We searched among 10 crystals with the zinc-blende structure for one with a lattice parameter a of 5.62 Å, within 0.07 Å, calculating the lattice parameter a with SevenNet-0 in SevenNet for one candidate at a time.

The table below gives the known mean atomic mass for every candidate.

| candidate | mean atomic mass (u) |
|---|---|
| ZnTe | 96.49 |
| CdS | 72.23 |
| GaP | 50.35 |
| SnC | 65.36 |
| BAs | 42.87 |
| GaSb | 95.74 |
| BN | 12.41 |
| BSb | 66.28 |
| BP | 20.89 |
| HfN | 96.25 |

For crystals with the zinc-blende structure, a higher mean atomic mass has mostly been found alongside a larger lattice parameter a in earlier results, which informed the order in which candidates were examined.

1. The first candidate, SnC, gives a lattice parameter a of 5.09 Å.
2. This is below the target, so we turned to a crystal with a higher mean atomic mass, namely GaSb (95.74 u), which gives 6.22 Å.
3. A straight line through the last two results puts the target at a mean atomic mass of about 79.61 u. Of those left, CdS comes nearest (72.23 u), and it gives 5.94 Å.
4. The value exceeds the target, and we therefore selected BSb, whose mean atomic mass of 66.28 u is lower. Its calculation gives 5.28 Å.

Taken together with the rule that guided the search, the results so far place the desired crystal at a mean atomic mass between 66.28 u and 72.23 u. None of the candidates that remain untried falls within this interval, so the search ends here without a match. The closest value obtained was that of CdS, at 5.94 Å.